Zn2GeSnO6 (R3): finding the biaxial strain in the (10-10) plane that gives a wanted strain normal to the plane

The question is which biaxial strain in the (10-10) plane gives Zn2GeSnO6 (R3) a strain normal to the plane of 2.7 %, within 0.2 %. It was answered by calculations with PBE in GPAW 26.7.0. Bear in mind that we can only look at -3, -1.5, +1.5 and +3 %, since those are the settings for which runs can be done here.

The search begins at +3 %, which gives −2.2 %. The value so far is too low. Since a crystal that is stretched in a plane usually gets thinner across it, the next setting to try is −1.5 %, which gives 1.2 %.

A straight line through the last two runs reaches the target at about −3.5 %. The nearest available setting is −3 %, which gives 2.6 %. That is close enough to the target of 2.7 %, and the search ends.

For reference, here are the runs from this entry in the order in which they were done.

| strain (%) | normal strain (%) |
|---|---|
| 3 | −2.2 |
| −1.5 | 1.2 |
| −3 | 2.6 |